This page records a search for the biaxial strain in the (001) plane that gives PtRhO4 (Pmmm) a density of 9.122 g/cm³, within 0.030 g/cm³. All runs were made with SevenNet-0 in SevenNet. Only the settings -2.4, -1.2, 0, +1.2 and +2.4 % can be used for the runs.

The search is started at 0 %, where 8.981 g/cm³ results. It is known that stretching a crystal usually lowers its density. With the current value too low, the search was therefore moved to -2.4 %, which gave 9.276 g/cm³.

The last two runs are joined by a straight line, which meets the target at about -1.1 %. The nearest setting, -1.2 %, gives 9.128 g/cm³. The target of 9.122 g/cm³ is reached within the tolerance. No further settings were tried.

For reference, all runs are collected below in the order in which they were made.

| strain (%) | density (g/cm³) |
|---|---|
| 0 | 8.981 |
| -2.4 | 9.276 |
| -1.2 | 9.128 |